# Which biaxial strain in the (001) plane gives Si2GeSn (Pmm2) the wanted bulk modulus

This entry searches for the biaxial strain in the (001) plane at which Si2GeSn (Pmm2) has a bulk modulus of 65.2 GPa, within 0.4 GPa. All runs use PBEsol in Quantum ESPRESSO. Runs are available only at 0, +0.75, +1.5 and +2.25 %.

First run: +0.75 %, giving 67.9 GPa. The value is above the target. With one run the direction is not known, so the second run is at +1.5 %. Result: 65.1 GPa. This meets the target of 65.2 GPa. No further runs.